## Matching a chosen formation energy within a set of crystals of space group R32

The question here is which of 17 crystals of space group R32 has a formation energy of −1.5973 eV/atom, within 0.1000 eV/atom. We calculate the formation energy one candidate at a time, with PBEsol in VASP.

Here is the mean nearest-neighbour distance for each candidate, as found in earlier calculations.

```
candidate   mean nearest-neighbour distance (Å)
AlMo2N3                                  2.0825
LaNi3B4O12                               1.5057
CrFeO3                                   1.9231
BaSc2HfO6                                2.0509
Li3GaO3                                  1.8022
Ti3W5                                    2.5782
Hf3Nb3Si2                                2.6592
RhRu5                                    2.6316
CsLiNb2Se6                               2.6220
CoOs5                                    2.6342
Sc2PbB2O7                                1.6066
LaYSc2O6                                 2.1117
SrTiIn2O6                                2.0025
LaAlFe2O6                                1.8952
GaInTe3                                  2.8310
LiAgBi2O6                                2.0807
TaNbAg2O6                                2.0634
```

Previous results for crystals of space group R32 show formation energy mostly increasing with mean nearest-neighbour distance, so the candidates are chosen with that in mind.

First up is RhRu5. The calculation gives a formation energy of −0.0001 eV/atom.

Too high, so we pick a candidate with a smaller mean nearest-neighbour distance. AlMo2N3 has 2.0825 Å and gives −0.6715 eV/atom.

The result is above the target. Next is Li3GaO3, whose mean nearest-neighbour distance is smaller at 1.8022 Å, and it comes out at −1.6944 eV/atom.

Since the value is within the tolerance, this is the crystal the search was meant to find.